### Which biaxial strain in the (10-10) plane brings Ti3V2Si3 (P6_3/mcm) to the target density?

We want the biaxial strain in the (10-10) plane that brings the density of Ti3V2Si3 (P6_3/mcm) to 5.08 g/cm³, allowing 0.01 g/cm³ either way. Calculations with PET-OMAD-S in UPET 0.3.1 settle this. The settings we can compute are limited to -3, -2, -1 and 0 %.

The first run, at 0 %, gives 4.88 g/cm³. With the value too low at this point, the physics helps: stretching a crystal usually lowers its density. Following that, the next setting is -1 %, which gave 4.94 g/cm³. Drawing a straight line through the last two results puts the target at about -3.3 %. We run at -3 %, the closest setting available, and get 5.08 g/cm³. With that, the result is within the tolerance and the search is done.